Out of 12 crystals that contain boron, which one has a band gap of 0.4 eV (within 0.1 eV)? To find out, we calculated the band gap for the candidates one after the other, using LAK in VASP 6.6.1. We did not relax the structures in this step. They had already been relaxed with r2SCAN.

The known mean atomic mass values of the candidates are these:

```
candidate          mean atomic mass (u)
NaCdBO3 (C2/c)                    32.37
NbB (rock salt)                   51.86
InAu2BSe4 (I-4)                  104.43
FeCo3Ni4B4 (Amm2)                 42.55
GaB4N5 (R3m)                      18.30
AlGa2BAs4 (Cm)                    59.62
AlGaBSb3 (Imm2)                   78.80
B6AsN5 (Cm)                       17.48
NaMgBO3 (C2/c)                    17.68
LaCo2B2 (I4/mmm)                  55.68
Al2B3P2N3 (Cm)                    19.04
InBAsN (R3m)                      53.64
```

Previous results for crystals that contain boron suggest that the mean atomic mass and the band gap tend to move in opposite directions: a higher mean atomic mass mostly means a smaller band gap. We let this guide our choice.

We started with AlGa2BAs4, which gives 1.0 eV.

The value is above the target, so we picked AlGaBSb3, which has a higher mean atomic mass (78.80 u). Its result is 0.4 eV.

This matches 0.4 eV within the tolerance, so the search is over.